The task: find the biaxial strain in its plane at which BSb (single layer) has a minimum direct gap of 0.338 eV, to within 0.005 eV. We compute with PBE+D3(BJ) in VASP. Only 0, +1.2, +2.4 and +3.6 % are available as settings for the runs.

The first run, at 0 %, gives 0.302 eV.

The first run uses the extreme setting and gives a value that is too low. Only settings on one side remain, so the search moves to +1.2 %, which gives 0.338 eV.

The result meets the target 0.338 eV within the tolerance, and we stop here after two runs.